At which biaxial strain in the (0001) plane does the mean nearest-neighbour distance of WSe2 (P6_3/mmc) reach 2.504 Å, within 0.001 Å? We answer this with PET-OMAD-S+D3(BJ) calculations in UPET. The calculations can be run at -3, -2, -1 and 0 % and at no other settings.

Starting at 0 %, the result is 2.511 Å.

Stretching a crystal usually moves its atoms apart. With the value so far too high, the search continues at −1 %, which yields 2.505 Å. That is close enough to the target of 2.504 Å, and no further runs are needed.